**Mean nearest-neighbour distance as a selection criterion within crystals that contain arsenic**

The question here is which of 13 crystals that contain arsenic has a mean nearest-neighbour distance of 2.90 Å, within 0.04 Å. The mean nearest-neighbour distance was calculated with PBEsol in GPAW, for one candidate at a time. The table below lists the mean atomic mass of each candidate, which is already known.

```
candidate          mean atomic mass (u)
CoNiAs2 (Pmma)                     66.9
AlGa3As2P2 (Fmm2)                  56.0
BaGa2As2 (P2_1/c)                  85.3
Al3SbAs2 (Imm2)                    58.8
SrInAs (P3m1)                      92.5
In8AsP7 (R3)                       75.6
Cd2AsCl (R3m)                      83.8
AuAsP2O7 (C2)                      40.5
Al6Sb3AsP2 (Cm)                    55.3
V3Si4As2 (C222)                    46.1
La2AsN (Imma)                      91.7
CsAs4F13 (I-4)                     37.8
In3BAs4 (P-43m)                    81.9
```

The choice is guided by earlier results for crystals that contain arsenic: those with a higher mean atomic mass mostly also have a larger mean nearest-neighbour distance.

1. We started with CsAs4F13, which gives 1.89 Å.
2. Too low a value calls for a higher mean atomic mass. The next candidate is SrInAs, at 92.5 u, and it gives 2.87 Å.

The search is complete: this is the crystal being looked for.